The question here is which biaxial strain in the (110) plane gives Cu2HgGeS4 (I-42m) an in-plane stress of -1.414 GPa, within 0.100 GPa. It is answered by a series of HSE06 calculations in the unnamed code. Calculations are available only at the settings -1, -0.5, +0.5 and +1 %.

A first calculation at +0.5 % gives a value of 0.658 GPa. At this stage the value was too high. It is known that more stretching needs more tensile stress. The search therefore turned to -0.5 %, and the result was -0.665 GPa. The last two results, joined by a straight line, point to about -1.07 %. Since the nearest available setting is -1 %, the next run is made there. It gives -1.346 GPa. This is close enough to the target of -1.414 GPa, and the search stops.